Aim: to find the biaxial strain in the (0001) plane at which the strain normal to the plane of TiMoTe2S2 (P-6m2) reaches 0.378 %, within 0.100 %. Method: PBE+D3(BJ) calculations in VASP 6.6.1. Only the settings -1.5, -0.75, +0.75 and +1.5 % are available for the calculations.

At −1.5 % the first result is 1.089 %. At this stage the result is too high, and a crystal that is stretched in a plane usually gets thinner across it. Setting +0.75 % is therefore run next. It gives −0.452 %. Estimate (straight line through the last two runs): about −0.46 %. Next run at −0.75 %, nearest available. Result: 0.441 %. That lies within the tolerance, and no further runs are needed.

The table below records every run in the sequence in which it was made.

| strain (%) | normal strain (%) |
|---|---|
| −1.5 | 1.089 |
| 0.75 | −0.452 |
| −0.75 | 0.441 |